### Screening crystals that contain antimony for a desired maximum zone-centre phonon frequency without LO shift

The aim is to identify which of 9 crystals that contain antimony has a maximum zone-centre phonon frequency without LO shift of 838.8 cm⁻¹, to within 20.0 cm⁻¹. The maximum zone-centre phonon frequency without LO shift is calculated with PBE in VASP, one candidate at a time. The following table lists the bulk modulus of the candidates, taken from earlier calculations.

| candidate | structure | bulk modulus (GPa) |
|---|---|---|
| CuPtSb | half-Heusler | 116 |
| AlB3Sb2P2 | Amm2 | 92 |
| Ga2SbAs | P-4m2 | 51 |
| BaIn2SbP | P6_3mc | 37 |
| B4SbAs2P | P-42m | 127 |
| In6Sb5P | P-3m1 | 50 |
| K2TaSbO6 | Fm-3m | 169 |
| Al3Ga2SbAs4 | R3m | 60 |
| Al2InSb2As | Cm | 49 |

In selecting candidates, use is made of the observation, based on earlier results for crystals that contain antimony, that a higher bulk modulus is mostly associated with a higher maximum zone-centre phonon frequency without LO shift.

Starting with In6Sb5P, the calculated maximum zone-centre phonon frequency without LO shift is 146.9 cm⁻¹.

Since the result falls short of the target, the next candidate is chosen with a higher bulk modulus. This is K2TaSbO6, with a bulk modulus of 169 GPa, and its calculation yields 838.4 cm⁻¹.

The deviation from the target lies within the tolerance. This crystal is accordingly the one sought, found after two runs.